The question is at which strain along [1-100] under uniaxial stress the density of Co3Si (P6_3/mmc) reaches 8.402 g/cm³, within 0.010 g/cm³. I answered it with r2SCAN+rVV10 calculations in the unnamed plane-wave code. I can only run it at -3, -1.5, 0, +1.5 and +3 %.

I started at 0 %. That gives 8.459 g/cm³. The current value is too high. The relevant fact here is that stretching a crystal usually lowers its density. Following it, the next setting is +3 %. That run gives 8.332 g/cm³. Drawing a straight line through the last two points puts the target near +1.3 %. The nearest setting I can use is +1.5 %. It gives 8.396 g/cm³. That result meets the target within the tolerance. No further runs are needed.